The question is at which pressure the volume per atom of TiAl (P4/mmm) reaches 15.394 Å³, within 0.030 Å³. I approached it with PBEsol calculations in GPAW 26.7.0. The available settings are limited to 0, 1.5, 3 and 6 GPa, so the answer has to be taken from among these.

At 0 GPa, the calculation gives 15.781 Å³. At this point the result is too high. It is known that pressure lowers the volume per atom, so the search moves to 3 GPa. This gives 15.414 Å³. This lies within the tolerance, so the search ends here.